This section searches for the strain along [1-100] under uniaxial stress at which In2Se3 (P-3m1) has a volume per atom of 26.051 Å³, within 0.030 Å³. The runs use HSE06+D3 in VASP 6.6.1. No values are stored for settings other than -1, 0, +1 and +2 %.

At 0 %, the starting run gives 26.133 Å³.

So far the result is too high, and stretching a crystal usually gives it more volume. This points to -1 % as the next setting. It gives 25.985 Å³.

Between -1 % and 0 %, two neighbouring settings, the results bracket 26.051 Å³, but neither is within the tolerance. -1 % is the nearer of the pair and gives 25.985 Å³. Drawing a straight line between the two results suggests that the target would be reached at about -0.6 %.